# Screening of crystals that contain arsenic for a given shear modulus

Among 12 crystals that contain arsenic, one with a shear modulus of 151.01 GPa (tolerance 0.30 GPa) is sought. Candidates are calculated one by one using GFN1-xTB in tblite.

Table of mean nearest-neighbour distances for all candidates, taken from earlier calculations:

```json
[
  {"candidate": "Al2Ga2SbAs3", "structure": "Pm", "mean nearest-neighbour distance (Å)": 2.454},
  {"candidate": "B6As5N", "structure": "P31m", "mean nearest-neighbour distance (Å)": 1.852},
  {"candidate": "Al4SbAsP2", "structure": "I-42m", "mean nearest-neighbour distance (Å)": 2.404},
  {"candidate": "Al2Ga2AsP3", "structure": "Fmm2", "mean nearest-neighbour distance (Å)": 2.403},
  {"candidate": "Ga2In3AsP4", "structure": "R3m", "mean nearest-neighbour distance (Å)": 2.497},
  {"candidate": "Al2Ga2As3P", "structure": "Fmm2", "mean nearest-neighbour distance (Å)": 2.407},
  {"candidate": "Al8AsP7", "structure": "Cm", "mean nearest-neighbour distance (Å)": 2.398},
  {"candidate": "Ga4SbAs2P", "structure": "Cm", "mean nearest-neighbour distance (Å)": 2.483},
  {"candidate": "AlGa4InAs3P3", "structure": "P1", "mean nearest-neighbour distance (Å)": 2.431},
  {"candidate": "Ga5SbAs3P", "structure": "Cm", "mean nearest-neighbour distance (Å)": 2.488},
  {"candidate": "AlGa4As4P", "structure": "Cm", "mean nearest-neighbour distance (Å)": 2.444},
  {"candidate": "Al5GaAs4P2", "structure": "Cm", "mean nearest-neighbour distance (Å)": 2.388}
]
```

Among crystals that contain arsenic, a larger mean nearest-neighbour distance has mostly gone with a lower shear modulus in earlier results, and the search uses this to choose the next candidate.

First candidate: Al8AsP7. Calculated shear modulus: 36.67 GPa. The result is too low. B6As5N, with a smaller mean nearest-neighbour distance (1.852 Å), follows and gives 150.95 GPa. This crystal meets the target, and no further candidates need to be checked.